The question is which of 11 crystals that contain tin has an effective hole mass of 0.4 mₑ, within 0.1 mₑ. The effective hole mass is calculated for one candidate at a time with mBJ in VASP 6.6.1. The crystal structures had been relaxed with r2SCAN+rVV10 before these calculations.

For each candidate, the band gap is already known from earlier calculations:

| candidate | structure | band gap (eV) |
|---|---|---|
| Sn8TeS7 | Cm | 0.91 |
| SnPb2O4 | P1 | 2.43 |
| CdSnO2 | P4mm | 1.27 |
| Sn3O4 | P2_1/c | 2.23 |
| GeSnTeSe | Pmc2_1 | 0.72 |
| Sn8TeO7 | Cm | 1.32 |
| MgSnO2 | P4mm | 2.58 |
| Sn5PbO8 | P-1 | 1.46 |
| SnSe | Cmcm | 0.44 |
| Si3SnO6 | R-3 | 1.84 |
| GeSnPb2F8 | P4mm | 4.33 |

Guiding the choice is a trend seen in earlier results for crystals that contain tin, where a larger band gap mostly goes with a larger effective hole mass.

The first candidate is SnPb2O4, with an effective hole mass of 1.5 mₑ.

Too high. Next comes Sn8TeS7, whose band gap is smaller, at 0.91 eV, and its result is 0.5 mₑ.

This meets the target: Sn8TeS7 gives 0.5 mₑ, after two runs in all.